A search over crystals that contain molybdenum for a set formation energy

This example searches among 13 crystals that contain molybdenum. The goal is a formation energy of −1.470 eV/atom, within 0.060 eV/atom. Each run calculates one candidate with PET-OMAD-S in UPET. Start with what is known. Earlier calculations give the following volumes per atom for the candidates.

| candidate | structure | volume per atom (Å³) |
|---|---|---|
| TaWMo | Fmm2 | 16.142 |
| Ti3MoSi2C6 | C2 | 12.013 |
| NbWMo2 | Pm | 15.902 |
| WMoN2 | Pnnm | 9.873 |
| Hf2TiMoN4 | R3m | 10.495 |
| Al2Mo | Fmmm | 15.259 |
| NbMoSi | Fmmm | 15.037 |
| WMo3 | Pmma | 15.429 |
| W5Mo2C7 | Cm | 10.277 |
| HfWMoC3 | P3m1 | 10.829 |
| Ti3MoN4 | P-6m2 | 9.484 |
| Ru6WMo | P-6m2 | 13.812 |
| TaMoN | P3m1 | 12.545 |

For crystals that contain molybdenum, earlier results link the two properties: a larger volume per atom mostly comes with a higher formation energy. This tells us which candidate to try.

The first candidate is NbMoSi. Its formation energy comes out as −0.490 eV/atom. This is too high. So we pick a crystal with a smaller volume per atom: W5Mo2C7, with 10.277 Å³. It gives −0.232 eV/atom. For W5Mo2C7 the value moved the wrong way. The rule of thumb fails here. The volume per atom alone does not decide the result. We continue. We are too high. A crystal with a smaller volume per atom should help. Ti3MoN4 has 9.484 Å³ and gives −1.498 eV/atom. So this is the crystal we wanted. The search took three runs.